Using LDA in GPAW, we look for a crystal with a minimum direct gap of 2.10 eV, within 0.04 eV, among 9 crystals of space group Pm. The candidates are calculated one by one. The structures used here come from an earlier relaxation with r2SCAN+D3(BJ).

The table below lists the mean atomic mass of each candidate, which is already known.

| candidate | mean atomic mass (u) |
|---|---|
| HfTiO6 | 40.3 |
| Mo4Te6SeS | 105.0 |
| Ga3In5Se5S3 | 79.6 |
| W3MoSeS7 | 79.2 |
| Sn2AsPCl2 | 69.0 |
| W2Mo2SeS7 | 71.9 |
| Bi3SbTe6 | 151.4 |
| W2Mo2Te5S3 | 107.8 |
| Sb4Se3S3 | 82.0 |

For crystals of space group Pm, a higher mean atomic mass mostly goes with a smaller minimum direct gap, according to earlier results. This helps us decide which candidate to try.

1. For W3MoSeS7, our first candidate, the calculation gives 1.50 eV.
2. Since we are below the target, we move to a lower mean atomic mass and try HfTiO6, with a mean atomic mass of 40.3 u. This gives 2.11 eV.

That is close enough to the target of 2.10 eV, so the search ends with this crystal after two runs.